We looked for the biaxial strain in the (001) plane at which Al4Ga2AsP5 (Cm) has a density of 3.07 g/cm³, to within 0.01 g/cm³, using PBEsol in VASP 6.6.1. Calculations could be set up at 0, +1, +2 and +3 % and at no other settings.

We started at 0 %, which gave 3.18 g/cm³.

Because stretching a crystal usually lowers its density and the last result was too high, the next setting followed directly: +2 %. Its run gave 3.11 g/cm³.

A straight line through the last two runs reached the target at about +3.1 %. The nearest available setting was +3 %, which gave 3.07 g/cm³.

This was within the tolerance, so the search ended after three runs.